### On the strain along [11-20] under uniaxial stress required for a chosen volume per atom in Zn2SeS (P3m1)

At which strain along [11-20] under uniaxial stress does the volume per atom of Zn2SeS (P3m1) reach 22.18 Å³, within 0.02 Å³? Calculations with PET-OMat-S in UPET are used to find out. Results can be obtained at -1.5, 0, +1.5 and +3 %, but not at intermediate settings.

Starting at 0 %, the calculation returns 21.89 Å³. It is established that stretching a crystal usually gives it more volume. With the value so far too low, the search continues at +3 %. The result is 22.17 Å³. This is within the tolerance, and the search ends.